PBE calculations in VASP, done one candidate at a time, are used to find which of 11 cobalt-doped crystals that contain iron has a change in volume per atom within 0.030 % of 0.337 %.

From earlier calculations we already know the distance to the site's neighbours of every candidate, as the following table shows.

\begin{tabular}{lrrr}
\hline
candidate & crystal structure & defect & mean distance to neighbours (Å) \\
\hline
BaHfFe2O6 & R3 & Co-doped, cell of 30 atoms & 2.10 \\
FeS2 & Pa-3 & Co-doped, cell of 24 atoms & 2.28 \\
FePd & R-3m & Co-doped, cell of 32 atoms & 2.69 \\
LaFeSi & P4/nmm & Co-doped, cell of 24 atoms & 2.34 \\
BiFeO3 & R3c & Co-doped, cell of 30 atoms & 2.06 \\
FeNiB2 & Amm2 & Co-doped, cell of 24 atoms & 2.11 \\
FeB4 & Pnnm & Co-doped, cell of 40 atoms & 2.15 \\
InFeO3 & R32 & Co-doped, cell of 40 atoms & 2.07 \\
Fe & bcc & Co-doped, cell of 32 atoms & 2.45 \\
FeNiSi4 & R-3m & Co-doped, cell of 24 atoms & 2.32 \\
YFe3B4O12 & R32 & Co-doped, cell of 40 atoms & 1.94 \\
\hline
\end{tabular}

We can use a trend from earlier results for cobalt-doped crystals that contain iron: those with a larger distance to the site's neighbours mostly show a larger change in volume per atom. Starting with Co-doped FeS2, we obtain 0.110 %. Because the last result is too low, the next choice is Co-doped LaFeSi, a crystal with a larger distance to the site's neighbours (2.34 Å). It gives -0.083 %. The result for Co-doped LaFeSi moved away from the target, against the rule of thumb, so the distance to the site's neighbours is not the only factor. We continue the search. Since the result is below the target, the next candidate should have a larger distance to the site's neighbours. We choose Co-doped Fe (2.45 Å), which gives 0.342 %. This crystal meets the target within the tolerance, and no further candidates need to be checked.